Finding the share of Ga replaced by Al that gives Ga2O3 (R-3c) a chosen band gap

Target: a band gap of 4.5 eV ± 0.2 eV for Ga2O3 (R-3c). Setting varied: share of Ga replaced by Al. Method: HSE06@PBE, run in GPAW. All calculations use structures relaxed earlier with PBEsol. Runs are possible only at the following settings: 0, 25, 50, 75 and 100 %.

First run: 75 %, giving 6.7 eV. Too high. With one run the direction is unknown, so a second run is made at 25 %. It gives 5.1 eV. Drawing a straight line through the last two results puts the target near 6 %. The run at 0 %, the nearest setting, gives 4.4 eV. That is within the tolerance. The search stops here, after three runs.